Objective: a band gap of 1.90 eV ± 0.02 eV for SiC (P6_3mc), reached by adjusting the strain along [0001] under uniaxial stress. Method: r2SCAN+D3(BJ), run in the unnamed code. The available settings are limited to -4.5, -3, -1.5 and 0 %, and no runs are possible in between.

The first run, at 0 %, gives 2.13 eV.

With -3 %, the next run gives 1.90 eV. This follows from the first run, which used the outermost setting and returned a value that was too high, so only one side of the range was left to search. The search ends here, since the result is close enough to the target. Total: two runs.